Which biaxial strain in the (0001) plane gives Mg2ZnO3 (P-3m1) a mean nearest-neighbour distance of 2.1018 Å, within 0.0030 Å? We find out by calculation with r2SCAN in VASP 6.6.1. Runs are available only at -2.4, -1.2, 0, +1.2 and +2.4 %.

We begin at +1.2 %. The result is 2.1161 Å. At this point the value is too high. A known fact helps here: stretching a crystal usually moves its atoms apart. It points the search toward -1.2 %. The value for -1.2 % is 2.0896 Å.

A linear estimate from the last two runs points to about -0.1 %. The closest setting we can use is 0 %. The result there is 2.1027 Å. This meets the target within the tolerance. The search took three runs.